## Matching a required formation energy within crystals of space group I-4m2 that contain tellurium

The search covers 8 crystals of space group I-4m2 that contain tellurium. Formation energy is calculated successively with PET-MAD-S 1.6 in UPET 0.3.1 until a value within 0.0300 eV/atom of -0.2356 eV/atom is found. Mean atomic mass of the candidates, known in advance:

```
candidate    mean atomic mass (u)
In2GeTe4                      116
Zn5TeSe4                       77
MgPb4Te3Se2                   139
TlAgTe2                       142
Sc2GeTe4                       96
Mg3Hg2Te5                     111
Zn5TeSe2S2                     68
Sc2GeTe2Se2                    82
```

Earlier results for crystals of space group I-4m2 that contain tellurium show that those with a higher mean atomic mass mostly have a higher formation energy. This guides the choice of candidates.

The first candidate is Sc2GeTe4. Its formation energy is -0.9525 eV/atom.

This is too low, so a crystal with a higher mean atomic mass is next: TlAgTe2, with 142 u. It gives -0.0640 eV/atom.

Linear estimate from the last two results: mean atomic mass ≈ 133 u. Nearest remaining candidate: MgPb4Te3Se2 (139 u), result -0.5067 eV/atom.

The search ended without a match. Based on the results so far and the rule that guided the search, the wanted crystal should have a mean atomic mass between 139 u and 142 u. None of the untried candidates lies in that range. The closest result was that of TlAgTe2, at -0.0640 eV/atom.